Finding the strain along [001] under uniaxial stress that gives SnPbO3 (Amm2) a target volume per atom

Which strain along [001] under uniaxial stress brings the volume per atom of SnPbO3 (Amm2) to 14.17 Å³, within 0.01 Å³? The answer is sought with PBE in GPAW 26.7.0. Calculations are available only at the following settings: -3, -2, -1 and 0 %.

A first calculation at 0 % yields 14.24 Å³.

So far the result is too high. It is known that stretching a crystal usually gives it more volume. The search therefore continues with -1 % and obtains 14.17 Å³.

This lies within the tolerance of the target, so the search ends after two runs.